Calculations with PBEsol in VASP were used to find the biaxial strain in the (10-10) plane at which Zn2GeSnO6 (R3) has a minimum direct gap of 1.31 eV, within 0.01 eV. The accessible settings are restricted to -0.75, 0, +0.75 and +1.5 %.

At 0 %, the first calculation gave 1.41 eV. The result exceeded the target. A second run at +0.75 % was needed to see which way to move, and it gave 1.30 eV. This lies within the tolerance of the target value. No further runs are needed.